Among 11 crystals that contain lanthanum, we looked for a mean nearest-neighbour distance of 2.786 Å to within 0.030 Å, calculating one candidate at a time with PBEsol in GPAW 26.7.0. The mean atomic mass was already known for every candidate and is listed below.

| candidate | mean atomic mass (u) |
|---|---|
| LaAu (CsCl type) | 167.94 |
| NaLaZn2Ag2 (Cm) | 84.73 |
| NaLaSn2O6 (P4/mmm) | 49.53 |
| LaCu2Ge2 (I4/mmm) | 82.25 |
| LaPd2P2 (I4/mmm) | 82.74 |
| La2YAlO6 (P4/mmm) | 48.97 |
| LaScB6C6 (R3m) | 22.91 |
| LaF3 (ReO3 type) | 48.98 |
| LaNbO4 (C2/c) | 49.30 |
| LaTiSnO6 (I-4) | 44.61 |
| LaMnGa2 (P4/mmm) | 83.32 |

We used a trend from earlier results for crystals that contain lanthanum: those with a higher mean atomic mass mostly have a larger mean nearest-neighbour distance. We started with LaScB6C6, which gave 1.650 Å. Too low. The next candidate, NaLaZn2Ag2, had a higher mean atomic mass of 84.73 u and came out at 2.768 Å. The result was within the tolerance, and the search ended with this crystal.